## The volume per atom of PdBi (Cmc2_1) as a function of biaxial strain in the (100) plane: search for the target value

Sought is the biaxial strain in the (100) plane at which PdBi (Cmc2_1) has a volume per atom of 20.783 Å³, within 0.020 Å³. Calculations with PBEsol in VASP 6.6.1 are used. Runs are restricted to -1.6, -0.8, 0, +0.8 and +1.6 %, and no other settings can be used.

At 0 %, a value of 20.876 Å³ is obtained. It is known that stretching a crystal usually gives it more volume. With the current value too high, -1.6 % was therefore chosen next, and 20.697 Å³ was obtained. The linear estimate based on the last two runs is -0.83 %. Taking the nearest available setting, -0.8 %, yields 20.785 Å³. This is within the tolerance, and the search ends.